The aim is to find the pressure at which W3MoO12 (Pmm2) has a density of 6.61 g/cm³, within 0.02 g/cm³. The density is calculated with r2SCAN in VASP. The settings at which a run can be performed are 0, 4, 8 and 12 GPa, and no intermediate values are available.

A first calculation at 0 GPa gives 6.21 g/cm³. So far the result is too low. It is known that pressure raises the density. The next setting is therefore 4 GPa, and it yields 6.36 g/cm³. By a linear estimate through the last two points, the target lies at about 10.7 GPa. The next run uses 12 GPa and yields 6.60 g/cm³. The result matches 6.61 g/cm³ within the tolerance. The search ends here.